### Adjusting biaxial strain in the (0001) plane to reach a target minimum direct gap in YScGaN3 (P3m1)

Target for this search: a minimum direct gap of 1.616 eV for YScGaN3 (P3m1), within 0.010 eV, set by choosing the biaxial strain in the (0001) plane. The runs are done with PBE in FLEUR. At present, the calculations can be carried out at -3, -2, -1 and 0 % only.

A first run at -1 % comes out at 1.792 eV. Next comes -3 %, because the value is too high and one run alone does not tell which way to go. This gives 1.615 eV. This lies within the tolerance, so the search ends here. An interpolation between the runs gives about -2.99 % for exactly 1.616 eV.